**Selecting a crystal from crystals of four elements by its maximum zone-centre phonon frequency without LO shift**

The question is which of 12 crystals of four elements has a maximum zone-centre phonon frequency without LO shift within 30.0 cm⁻¹ of 226.4 cm⁻¹. Calculations with PBE in VASP are made for one candidate after another. Earlier calculations provide the volume per atom of the candidates. The following table summarises them.

| candidate | volume per atom (Å³) |
|---|---|
| BaMgTeSe (R3m) | 31.64 |
| MgZn4Te4Se (Imm2) | 29.21 |
| LiNiIO6 (P312) | 11.46 |
| InBAsN (P3m1) | 15.31 |
| TiCuRuW (P4mm) | 14.62 |
| MgSi2SnO7 (C2) | 11.62 |
| Mg2ScTaO6 (Pmm2) | 14.11 |
| NaLiTa2O6 (P4/mmm) | 12.52 |
| Y2GaInN4 (I-4m2) | 13.34 |
| Na4VSbAs4 (I222) | 27.68 |
| CdPbSeS (P6_3mc) | 29.68 |
| LiAgBrCl (P3m1) | 26.37 |

For crystals of four elements, earlier results link volume per atom and maximum zone-centre phonon frequency without LO shift. Those with a larger volume per atom mostly have a lower maximum zone-centre phonon frequency without LO shift. This relation guides the choice.

The search starts with InBAsN, which gives 887.0 cm⁻¹. Since the result is too high, CdPbSeS is chosen next for its larger volume per atom of 29.68 Å³. It yields 208.8 cm⁻¹. The target was 226.4 cm⁻¹, and this result lies within the tolerance. This crystal is therefore the one that was sought.